Selecting from crystals that contain germanium by their band gaps

The task is to find, among 10 crystals that contain germanium, one whose band gap is 0.603 eV within 0.100 eV. Candidates are calculated one by one with HSE03, using the unnamed code. The crystal structures had been relaxed beforehand with PBE.

For every candidate the mean atomic mass is known in advance. The values are given below.

| candidate | structure | mean atomic mass (u) |
|---|---|---|
| SrGeO3 | R32 | 41.6 |
| BaCu2GeO4 | P-3m1 | 50.1 |
| SrCaGe2O6 | P4/mmm | 36.9 |
| Ge3TeS2 | P-3m1 | 68.3 |
| Si3Ge5 | Amm2 | 55.9 |
| CdAg2GeSe4 | I-42m | 89.6 |
| Ti3GeO8 | C2/m | 28.7 |
| LiGe2BiO6 | P4/mmm | 45.7 |
| Cu2GePbO4 | P-3m1 | 58.9 |
| Si3GeO8 | C2/m | 23.7 |

In the search that follows, one guide is the trend seen earlier for crystals that contain germanium: where the mean atomic mass is higher, the band gap is mostly smaller.

A first calculation, for SrGeO3, yields a band gap of 2.626 eV. The result lies above the target. The next candidate therefore has a higher mean atomic mass, namely Cu2GePbO4 at 58.9 u, and gives 0.000 eV. According to a straight line through the two most recent results, the target corresponds to a mean atomic mass of about 54.9 u. Of the crystals not yet calculated, Si3Ge5, with 55.9 u, lies nearest, and it gives 0.630 eV. This crystal is the one sought, and the search ends after three runs.